It was to be found which of 8 crystals of three elements reaches a minimum optical phonon frequency of 66.16 cm⁻¹, within 1.00 cm⁻¹. For this, the candidates were calculated one at a time with PBEsol+D3, using SIESTA. Listed below is the volume per atom of each candidate, taken from earlier calculations.

```
candidate         volume per atom (Å³)
Ga2TeSe (P3m1)                  26.918
In2SbAs (P-4m2)                 31.257
AlCuTe2 (I-42d)                 26.529
Cd2SnO4 (Pbam)                  12.706
MgCdCl4 (P2/m)                  22.685
Ga3AlAs4 (I-42m)                22.835
P2Te2Se (R-3m)                  23.541
Al2TeSe (R3m)                   27.437
```

Among crystals of three elements, earlier results indicate that the minimum optical phonon frequency is mostly lower where the volume per atom is larger. This served as a guide in the search. The first candidate taken was Ga3AlAs4, and its minimum optical phonon frequency came out as 73.62 cm⁻¹. To bring the result down, AlCuTe2 was taken next, as its volume per atom of 26.529 Å³ is larger. It gave 49.96 cm⁻¹. The last two results, joined by a straight line, reach the target at a volume per atom of about 24.000 Å³. The candidate nearest to this, P2Te2Se (23.541 Å³), gave 66.99 cm⁻¹. This lies within the tolerance, and the search was stopped after three runs, with this crystal as the result.